The electron affinity of single layers and the search for a target value

We search 8 single layers for an electron affinity of 4.293 eV, within 0.100 eV, and calculate the electron affinity for one candidate at a time with revPBE in Quantum ESPRESSO.

Each candidate's mean nearest-neighbour distance is known from earlier calculations. The values are as follows.

```json
[
  {"candidate": "ZrMo2O8", "mean nearest-neighbour distance (Å)": 1.7943},
  {"candidate": "InI", "mean nearest-neighbour distance (Å)": 3.2852},
  {"candidate": "ZrTe2O8", "mean nearest-neighbour distance (Å)": 1.8601},
  {"candidate": "HfNCl", "mean nearest-neighbour distance (Å)": 2.3457},
  {"candidate": "HfIN", "mean nearest-neighbour distance (Å)": 2.4603},
  {"candidate": "HfBrN", "mean nearest-neighbour distance (Å)": 2.4022},
  {"candidate": "InCl", "mean nearest-neighbour distance (Å)": 2.8747},
  {"candidate": "InBr", "mean nearest-neighbour distance (Å)": 3.0525}
]
```

Earlier results show a trend for single layers. When their mean nearest-neighbour distance is larger, their electron affinity is mostly smaller, so I let this guide the choice.

The first candidate is InBr, and its electron affinity is 2.479 eV. To raise the result, we look for a crystal with a smaller mean nearest-neighbour distance. HfNCl, at 2.3457 Å, gives 4.321 eV. This matches 4.293 eV within the tolerance, so the search ends here after two runs.